**Finding the biaxial strain in the (0001) plane at which MnCoSn2O6 (R3) attains a chosen volume per atom**

The aim here is to find at which biaxial strain in the (0001) plane the volume per atom of MnCoSn2O6 (R3) comes to 12.18 Å³, within 0.03 Å³. I answer this with CHGNet 0.3.0 calculations in the chgnet package. Calculations can be carried out only at the following settings: -3, -1.5, 0, +1.5 and +3 %.

The initial calculation at 0 % resulted in 12.00 Å³. The value obtained so far was too low. Since stretching a crystal usually gives it more volume, I chose +3 % as the next setting, which gave 12.34 Å³. From a linear estimate through the last two points, the target should lie at roughly +1.6 %. I chose +1.5 % as the nearest available setting, which gave 12.17 Å³. The result agrees with the target within the tolerance, and the search was complete after three runs.